The question is at which pressure the volume per atom of Ba2YCu3O8 (P4/mmm) reaches 12.061 Å³, within 0.030 Å³. Calculations with r2SCAN in VASP answer it. Only the settings 0, 2, 4 and 8 GPa are available for runs.

A first run at 8 GPa gives 11.716 Å³. The last result was too low. It follows from physics that pressure lowers the volume per atom. The search accordingly proceeds to 4 GPa. The run gives 12.002 Å³. The last change helped but fell short. The next setting, 0 GPa, lies further in the same direction. It gives 12.308 Å³. The target is enclosed by the runs at 0 GPa and 4 GPa. The next run is placed at 2 GPa. The result is 12.160 Å³. The search ends without a match. The target, 12.061 Å³, falls between the results for 2 GPa and 4 GPa. These two settings are adjacent. Neither lies within the tolerance. The best result is 12.002 Å³, obtained with 4 GPa. Interpolating linearly gives about 3.3 GPa.